At which biaxial strain in the (100) plane does the volume per atom of CaHfO3 (Pnma) reach 13.082 Å³, within 0.010 Å³? We answer this with a series of PET-OMat-S calculations in UPET. Because the runs could be performed only at 0, +0.5, +1 and +1.5 %, the search for the wanted value is restricted to these settings.

The search opens with a run at +1.5 %, which gives 13.171 Å³. The value so far was too high. Because stretching a crystal usually gives it more volume, the next run used +1 %, which gave 13.085 Å³. This meets the target of 13.082 Å³ within the tolerance, and the search stops.